We look for the share of Ag replaced by Au at which Ag (fcc) has a density of 16.062 g/cm³. A deviation of up to 0.400 g/cm³ is accepted. Each run is a PET-OMAD-S calculation with UPET. Runs are only possible at 0, 25, 50, 75 and 100 %.

At 0 %, the first calculation gives 10.790 g/cm³. Run one sat at the edge of the available settings. The value it gave was too low. So the search can only move one way from here. Next up is 25 %, which gives 12.981 g/cm³. A straight line through the last two points hits the target near 60 %. Running at 50 %, the closest setting, gives 15.107 g/cm³. We moved in the right direction but fell short. So we go on to 75 %. The result is 17.220 g/cm³. No setting reaches the target of 16.062 g/cm³. The results for 50 % and 75 % lie on either side of it. Neither is within the tolerance. The closest is 50 %, with 15.107 g/cm³. A straight line between the two results reaches the target at about 61 %.